Which biaxial strain in the (0001) plane gives MoTe2 (P6_3/mmc) a mean nearest-neighbour distance of 2.778 Å, to within 0.001 Å? We find out by calculating with optB88-vdW in SIESTA. The settings we can actually compute are -1.5, -0.75, 0, +0.75 and +1.5 %, and that is the full list.

Our first try is at 0 %, and it comes out at 2.767 Å. Right now we are too low. Here the physics helps: stretching a crystal usually moves its atoms apart. That points us to +1.5 %, which gives 2.778 Å. We are within the tolerance now, so we can stop. In total it takes two runs.